The aim of this experiment is to find the share of Pt replaced by Pd at which Pt (fcc) has a mean nearest-neighbour distance of 2.7469 Å, with a tolerance of 0.0008 Å. The runs use PBEsol in VASP 6.6.1. Calculations are available only at the following settings: 0, 37.5, 62.5, 75 and 100 %.

The first run, at 37.5 %, gives 2.7544 Å. The value lies above the target, and a single point does not tell the direction, so we try 75 % next and obtain 2.7449 Å. A linear estimate from the last two points puts the target near 67 %, so the run is made at 62.5 %, the closest setting available, and gives 2.7470 Å. This value satisfies the tolerance, so the protocol stops at this point.